Control of minimum direct gap in MgZnSn2O4 (P4/nmm) by pressure

For MgZnSn2O4 (P4/nmm), we seek the pressure that yields a minimum direct gap of 1.49 eV to within 0.01 eV, by means of PBE+D3(BJ) calculations in the unnamed plane-wave code. The search is restricted to the discrete settings 0, 1, 2, 3 and 4 GPa.

The first calculation, at 0 GPa, gives 1.60 eV.

With the extreme setting yielding an excessive value in the first run, the remaining candidates all lie on a single side. The subsequent calculation at 2 GPa returns 1.52 eV.

A linear estimate from the two latest runs gives approximately 2.8 GPa. Running at the nearest available setting, 3 GPa, yields 1.49 eV.

The result agrees with 1.49 eV to within the tolerance, so the search ends here, after three runs in total.